Among 14 crystals that contain lead, one with an effective electron mass of 0.37 mₑ, within 0.02 mₑ, is sought. Candidates are calculated one at a time with mBJ in VASP. Geometries come from a prior relaxation with PBEsol. The following values of band gap for the candidates come from earlier calculations.

```
candidate             band gap (eV)
ZrHfPb2O6 (I4/m)              3.188
GePbN2O (Cm)                  1.684
ZrSiGePbO8 (P2)               2.717
Zn2GePbO6 (R3)                1.445
Cd2PbS3 (Cc)                  2.817
HgPbS2 (P3m1)                 1.613
Zr2TiSnPb4O12 (I4mm)          3.299
MgPbS2 (P3m1)                 2.000
Mg3PbSe4 (P-43m)              2.312
CdPb3Se3S (R3m)               1.107
Li2MgPbAsPO8 (P3)             6.006
ZrHfTiPb3O9 (P3m1)            3.357
Sr2TiPbO6 (P4/mmm)            1.027
Sr2TiPbO6 (I4/m)              2.612
```

For crystals that contain lead, earlier results show that the effective electron mass is mostly larger when the band gap is larger, so the next candidate is chosen with that in mind. The first candidate is Li2MgPbAsPO8, and its effective electron mass comes out as 0.84 mₑ. That lies above the target. Choosing a smaller band gap leads to Zr2TiSnPb4O12, at 3.299 eV, which gives 0.67 mₑ. Since the value is too high, Mg3PbSe4 follows, with its smaller band gap of 2.312 eV. The result is 0.65 mₑ. The result is too high. Next is HgPbS2, whose band gap is smaller at 1.613 eV, and it gives 0.31 mₑ. A straight line through the last two results puts the target at a band gap of about 1.736 eV. Of those left, GePbN2O comes nearest (1.684 eV), and it gives 0.37 mₑ. The answer is GePbN2O, with 0.37 mₑ, after five runs.